I search 11 films that contain germanium for an electron affinity of 3.3 eV, allowing 0.1 eV. One candidate at a time, I compute the electron affinity with r2SCAN in the unnamed plane-wave code. The structures used here had already been relaxed with PBEsol.

I start from the band gaps found in earlier calculations, listed here for each candidate.

```
candidate        crystal structure             film  band gap (eV)
ZnBeGeSnP4(100)                I-4            8.1 Å           0.89
ZnGeO3(11-20)                  R-3            7.5 Å           2.55
GeSn4Te2S3(010)                R3m            4.2 Å           1.33
GeSnSb2Te5(010)                 Cm           12.2 Å           0.57
SiGe(110)                     C2/c  9.9 Å, H-capped           1.58
HfGeO4(101)                 I4_1/a            8.8 Å           3.97
GeSn3C2(11-20)                P3m1            7.5 Å           0.40
Si3GeC(010)                     Cm            7.1 Å           0.15
SiGeSn2(11-20)                 R3m  6.4 Å, H-capped           1.33
Ge2BiSbTe5(010)                 Cm           12.1 Å           0.57
Si2GeC(100)                 Pmn2_1            6.8 Å           0.48
```

I choose using a trend from earlier results for films that contain germanium: where the band gap is larger, the electron affinity is mostly smaller.

For GeSn3C2(11-20), my first candidate, I obtain 4.2 eV.

To bring the value down I need a larger band gap, so I calculate SiGe(110) (1.58 eV) and find 3.3 eV.

That matches the target of 3.3 eV within the tolerance, so I stop here.